IF3 (Cmc2_1): share of I replaced by Cl needed for a given mean nearest-neighbour distance

Looking for the share of I replaced by Cl that gives IF3 (Cmc2_1) a mean nearest-neighbour distance of 1.7987 Å (within 0.0100 Å). Using PET-MAD-S 1.6+D3(BJ) in UPET. We can compute at 25, 50, 75 and 100 % and at no other settings.

Started at 50 %. Result: 1.8544 Å. Over the target. A second setting is needed, 25 %. Result is 1.9300 Å. By a straight line through the last two points, the target lies at about 68 %. The run at 75 %, the closest setting available, gives 1.7933 Å. Close enough to 1.7987 Å. Search done after three runs.